This entry seeks, among 8 crystals of two elements, one with a band gap of 1.85 eV, within 0.20 eV. The band gap is calculated for one candidate at a time with HSE06@PBE in GPAW 26.7.0. Relaxed structures served as input, obtained beforehand with PBE+D3(BJ).

For every candidate the mean atomic mass is already available:

| candidate | structure | mean atomic mass (u) |
|---|---|---|
| BaCl2 | Pnma | 69.41 |
| Bi2S3 | Pnma | 102.83 |
| SbBr3 | R-3 | 90.37 |
| AuI | P4_2/ncm | 161.94 |
| PbI2 | CdI2 type | 153.67 |
| GaTe | R3m | 98.66 |
| ZnSe | wurtzite | 72.18 |
| AlCl3 | C2/m | 33.33 |

For crystals of two elements, earlier results show that the band gap is mostly smaller where the mean atomic mass is higher. This rule guides which candidate comes next.

1. AlCl3 comes first. Its band gap is 6.59 eV.
2. With the result too high, Bi2S3 is chosen for its higher mean atomic mass of 102.83 u. It returns 1.77 eV.

The search ends here, since this crystal meets the target of 1.85 eV.